This search asks at which share of As replaced by N the lattice parameter c of BAs (wurtzite) reaches 4.49 Å, within 0.07 Å. PBEsol calculations in the unnamed plane-wave code answer it. A run is possible at 0, 33.3, 50, 83.3 and 100 %, and at no setting in between or beyond.

Starting at 100 %, the calculation gives 4.20 Å. A value that is too low at the outermost setting leaves only one direction open. The search therefore tries 50 % next and obtains 4.89 Å. Drawing a straight line through the last two results, we expect the target at about 79 %. The run at 83.3 %, the nearest option, yields 4.46 Å. With this result inside the tolerance, the search is complete.